**Target strain normal to the plane for TaCuN2 (R-3m): a scan over biaxial strain in the (10-10) plane**

This search looks for the biaxial strain in the (10-10) plane that brings the strain normal to the plane of TaCuN2 (R-3m) to −0.6 %. A deviation of up to 0.1 % is accepted. All runs use PET-OMAD-S in UPET. Only the settings -1.6, -0.8, +0.8 and +1.6 % were available for the runs.

We begin at −1.6 %. The result is 0.9 %. The value obtained so far is too high. Since a crystal that is stretched in a plane usually gets thinner across it, the search moves to +0.8 %. This run gives −0.6 %. The tolerance is met, and the search stops after two runs.